## Finding the pressure that gives MnGaNiPt (F-43m) a chosen volume per atom

We want to find the pressure at which the volume per atom of MnGaNiPt (F-43m) reaches 12.58 Å³, within 0.04 Å³. To answer this, we run PBEsol calculations in VASP 6.6.1. The settings open to us are limited to 0, 4, 8 and 12 GPa, so only these can be considered.

At 0 GPa, the first calculation yields 13.17 Å³. The result is too high. Physics helps with the next choice here: pressure lowers the volume per atom. Following this, we move to 4 GPa, which gives 12.91 Å³. A straight line through the last two runs reaches the target at about 9.1 GPa. The nearest setting available is 8 GPa, which gives 12.68 Å³. Since the last step went the right way without going far enough, we take 12 GPa, further along. It yields 12.46 Å³. Between 8 GPa and 12 GPa there is no further setting to try, and the target of 12.58 Å³ sits between their results without either one being close enough. We therefore report 8 GPa, whose result of 12.68 Å³ is the closer one. If the value changed linearly between the two, the target would be reached at about 9.8 GPa.